Out of 11 crystals that contain zirconium we seek one whose effective hole mass is 0.747 mₑ to within 0.040 mₑ, computing the effective hole mass for one candidate at a time with PBE in FLEUR. Before these calculations, the crystal structures had been relaxed with PBEsol.

The following values of band gap come from earlier calculations on the candidates.

| candidate | structure | band gap (eV) |
|---|---|---|
| ZrSnO3 | P4mm | 1.4 |
| ZrCoAs | half-Heusler | 1.2 |
| ZrCoP | half-Heusler | 1.3 |
| ZrCdAu6Se6 | R3 | 0.5 |
| ZrCoBi | half-Heusler | 1.0 |
| ZrSn2PbO6 | Fm-3m | 1.8 |
| Sr2ZrO4 | I4/mmm | 3.2 |
| Lu2Zr2O7 | Fd-3m | 2.3 |
| ZrHfN2F2 | P-4m2 | 3.5 |
| Zr2SN2 | P6_3/mmc | 0.6 |
| ZrSi4GeN8 | F-43m | 2.9 |

Earlier results for crystals that contain zirconium show that those with a larger band gap mostly have a larger effective hole mass. This guides the choice of the next candidate.

1. We start with ZrCoP. Its effective hole mass comes out as 1.216 mₑ.
2. Since the value is too high, the next crystal should have a smaller band gap. The choice is ZrCdAu6Se6, at 0.5 eV, and it yields 0.759 mₑ.

With this the search is complete. This crystal meets the target of 0.747 mₑ within the tolerance.